**Search for a target effective electron mass among crystals that contain zinc**

The target was an effective electron mass of 0.403 mₑ, within 0.007 mₑ, and the candidates were 12 crystals that contain zinc. I calculated them one at a time with mBJ in VASP. Before these runs, the structures had already been relaxed with PBEsol. I started from the minimum direct gap values that earlier calculations had produced for the candidates:

```
candidate,minimum direct gap (eV)
ZnF2 (rutile),6.582
Zn3Hg2SeS4 (Imm2),1.717
MgZnAl4O8 (F-43m),6.214
Mg6ZnSe7 (R-3m),2.481
Zn2Al3GaO8 (R-3m),5.466
MgZn2Se2S (I-4m2),3.414
MgZnCdS3 (P3m1),2.663
Zn3TeO6 (R3),2.959
Mg2ZnO3 (I4/mmm),5.554
Mg3Zn5O8 (Cm),3.330
MgZnO2 (Ima2),3.608
MgZn2CdS4 (P3m1),3.360
```

For crystals that contain zinc, a larger minimum direct gap had mostly gone with a larger effective electron mass in earlier results. I chose candidates with that in mind. I started with ZnF2, which gave 0.565 mₑ. That was too high, so I took a crystal with a smaller minimum direct gap next: MgZnO2, with a minimum direct gap of 3.608 eV. It gave 0.395 mₑ. That was too low, so I took a crystal with a larger minimum direct gap next: Zn2Al3GaO8, with a minimum direct gap of 5.466 eV. It gave 0.399 mₑ. With this crystal inside the tolerance, the search was complete after three runs.